Which share of Ga replaced by Al gives Ga2AsP (P2_1/m) the wanted lattice parameter a

The question was at which share of Ga replaced by Al the lattice parameter a of Ga2AsP (P2_1/m) reached 6.807 Å, within 0.001 Å. We answered it with PBEsol calculations in the unnamed plane-wave code. The answer had to come from runs at 0, 25, 62.5, 75 and 100 %. Those were the only settings allowed.

The search began at 25 %, which gave 6.792 Å. The result fell short. We needed a second point, so we ran at 75 %. The value was 6.807 Å. That met the tolerance. The search was over after two runs.